Which of 10 crystals that contain potassium has a minimum direct gap of 1.36 eV, within 0.10 eV? To answer this, PBEsol calculations are run in GPAW 26.7.0 on one candidate after another.

Earlier calculations give the formation energy for each candidate, as shown in the following table.

| candidate | structure | formation energy (eV/atom) |
|---|---|---|
| KYCdN2 | P-4m2 | -0.40 |
| KTaO3 | cubic perovskite | -2.72 |
| KCuO | I4/mmm | -0.96 |
| KNa2P | Heusler | -0.28 |
| K2Ca2BrCl5 | Cmmm | -2.22 |
| KCdHCO3 | P-6m2 | -1.24 |
| KMgF3 | cubic perovskite | -3.29 |
| KYSn2O6 | Fm-3m | -1.98 |
| RbK5I6 | C2/m | -1.64 |
| KZr2AlO6 | Amm2 | -2.86 |

The choice was guided by a trend seen in earlier results for crystals that contain potassium, namely that a higher formation energy mostly comes with a smaller minimum direct gap.

1. The first candidate is KMgF3, and its minimum direct gap comes out as 7.43 eV.
2. The value exceeds the target, and the search therefore moves to a higher formation energy. For KNa2P, with a formation energy of -0.28 eV/atom, the result is 0.99 eV.
3. The last two results define a straight line that reaches the target at a formation energy of about -0.45 eV/atom. Of the candidates not yet calculated, KYCdN2 (-0.40 eV/atom) is closest, and its result is 1.19 eV.
4. The value falls short of the target, and the search therefore moves to a lower formation energy. For KCuO, with a formation energy of -0.96 eV/atom, the result is 1.39 eV.

This value meets the target within the tolerance, so this crystal is the one being looked for.